Calculations with PET-MAD-S 1.6+D3(BJ) in UPET were run for CdS (wurtzite) to find the biaxial strain in the (0001) plane giving a density of 4.900 g/cm³, within 0.008 g/cm³. Runs were limited to -2.4, -1.6, -0.8 and 0 %, and the answer was sought among these settings only.

We started at 0 %, which gave 4.804 g/cm³. Because stretching a crystal usually lowers its density, a value that was too low pointed towards -0.8 %. The run at -0.8 % gave 4.841 g/cm³. The last two runs, joined by a straight line, pointed to about -2.08 %. The next run was therefore made at -2.4 %, the nearest available setting, and gave 4.918 g/cm³. With the target lying between the runs at -2.4 % and -0.8 %, the next setting was -1.6 %. The result was 4.879 g/cm³. The target of 4.900 g/cm³ lay between the results for -2.4 % and -1.6 %, but neither came within the tolerance. The closest was -2.4 %, with 4.918 g/cm³. A straight line between the two results reached the target at about -2.03 %.